Search for a given elastic constant C12 among crystals that contain silicon

Among 10 crystals that contain silicon, the one sought has an elastic constant C12 of 40 GPa, allowing 5 GPa. Its elastic constant C12 is obtained candidate by candidate with SevenNet-0 in SevenNet 0.13.0.

Known values of the volume per atom from earlier calculations are collected for all candidates here.

| candidate | structure | volume per atom (Å³) |
|---|---|---|
| CoPdW8Si2 | P422 | 14.9 |
| MgZnSi2O6 | R3 | 9.2 |
| WSiC2 | P3m1 | 11.5 |
| CoWSi4 | P4/mmm | 14.2 |
| Ti2TaSiC2 | P-6m2 | 12.4 |
| Mg2SiSnSb4 | I-4 | 33.6 |
| Mg2HfSiO6 | R3 | 10.3 |
| WSiGe | I4mm | 14.5 |
| Mg2SiSnAs4 | I-4 | 26.3 |
| ZrCo2Si6 | I4/mmm | 15.0 |

Among crystals that contain silicon, a larger volume per atom has mostly gone with a lower elastic constant C12 in earlier results, and the search uses this to choose.

The search opens with Ti2TaSiC2, whose elastic constant C12 comes out as 139 GPa. Since the result exceeds the target, Mg2SiSnAs4 follows, its volume per atom being larger at 26.3 Å³. The result is 41 GPa. This is the crystal the search was looking for, found after two runs.